Which biaxial strain in the (001) plane gives Ga6SbAsP4 (Pm) a band gap of 1.214 eV, within 0.020 eV, is determined here by calculations with HSE06@PBE in GPAW 26.7.0. The structures used here had been relaxed beforehand with PBEsol. Runs could be performed at -3.6, -2.4, -1.2 and 0 % and at no other settings.

The search begins at -2.4 %, which gives 1.043 eV.

Too low as it stands, the result leaves the direction open, so the next run is placed at -1.2 %. It gives 1.160 eV.

Although the last step moved in the right direction, it fell short, and a run further on at 0 % gives 1.228 eV.

Since this is within the tolerance of the target value, the search was complete after three runs.